The search covers 14 films with (11-20) faces, and ends when a candidate with an ionisation energy of 4.8 eV, within 0.1 eV, is found. Each PBE calculation is done in the unnamed plane-wave code.

For reference, the table below lists the band gap of every candidate from previous calculations.

| candidate | crystal structure | film | band gap (eV) |
|---|---|---|---|
| LaGaO3(11-20) | R-3c | 11.2 Å | 2.587 |
| Al2Ga3AsP4(11-20) | R3m | 3.9 Å | 1.980 |
| Ga2BiSb(11-20) | R3m | 4.5 Å | 0.771 |
| Ga2SbP(11-20) | R3m | 4.1 Å | 1.447 |
| MgZn3O4(11-20) | R-3m | 6.1 Å | 0.496 |
| Ga5As2P3(11-20) | R3m | 7.9 Å | 1.197 |
| GeSn3(11-20) | P3m1 | 6.8 Å, H-capped | 1.181 |
| Al5P3N2(11-20) | R3m | 7.2 Å | 1.595 |
| CuInS2(11-20) | P6_3/mmc | 9.8 Å | 0.891 |
| Zn2SeS(11-20) | P3m1 | 7.9 Å | 2.245 |
| Al3In2Sb5(11-20) | R3m | 6.8 Å | 0.210 |
| In2PN(11-20) | P3m1 | 9.7 Å | 0.321 |
| BP(11-20) | R-3m | 9.7 Å | 0.381 |
| AlN(11-20) | wurtzite | 9.4 Å | 2.956 |

Earlier results for films with (11-20) faces show that those with a larger band gap mostly have a higher ionisation energy, which guides the choice of candidate.

The first candidate is AlN(11-20), with an ionisation energy of 5.8 eV.

The value is above the target. The next candidate has a smaller band gap: CuInS2(11-20), at 0.891 eV, which gives 5.5 eV.

Too high, so Al3In2Sb5(11-20) is chosen next for its smaller band gap of 0.210 eV. Its result is 4.8 eV.

The search is complete after three runs, as this is the crystal sought.